The aim here is to find the biaxial strain in the (001) plane at which Ta2WMo2 (Fmmm) has a density of 14.609 g/cm³, to within 0.030 g/cm³. The runs were done with PBEsol in VASP. Bear in mind that we can only look at -1.5, 0, +1.5 and +3 %, since those are the settings for which runs can be done here.

The search begins at -1.5 %, which gives 15.301 g/cm³. The value so far is too high. Since stretching a crystal usually lowers its density, the next setting to try is +1.5 %, which gives 14.831 g/cm³. A straight line through the last two runs reaches the target at about +2.9 %. The nearest available setting is +3 %, which gives 14.607 g/cm³. The search is finished: the result lies within the tolerance, reached in three runs.